Using BEEF-vdW in VASP, I look for the pressure at which the density of BaAl2SnO6 (P4/mmm) equals 6.253 g/cm³, within 0.030 g/cm³. Keep in mind that the calculations cover just 0, 4, 8 and 12 GPa. Values in between were not computed.

My first run, at 0 GPa, gives 6.033 g/cm³.

The value so far is too low. Since pressure raises the density, I know which side to search on, and I try 8 GPa next. It gives 6.329 g/cm³.

0 GPa and 8 GPa enclose the target, so 4 GPa comes next. It gives 6.188 g/cm³.

No setting reaches the target within the tolerance. The neighbouring settings 4 GPa and 8 GPa give results on either side of 6.253 g/cm³, but neither is close enough. The closest is 4 GPa, with 6.188 g/cm³. A straight line between the two results reaches 6.253 g/cm³ at about 5.8 GPa.